### Search over strain along [001] under uniaxial stress for a chosen mean nearest-neighbour distance of CsPbBr3 (cubic perovskite)

Goal: a mean nearest-neighbour distance of 3.095 Å for CsPbBr3 (cubic perovskite), within 0.003 Å, by adjusting the strain along [001] under uniaxial stress. All runs use PBEsol in SIESTA. Runs are possible at -4.5, -3, -1.5 and 0 %, and at no settings outside this list.

At −3 %, the first calculation yields 3.115 Å. At this point the result was too high. It is known that stretching a crystal usually moves its atoms apart, so the next run used −4.5 % and gave 3.094 Å. That is within the tolerance, so the search stops here. Exactly 3.095 Å would lie at about −4.43 %, interpolated between the runs.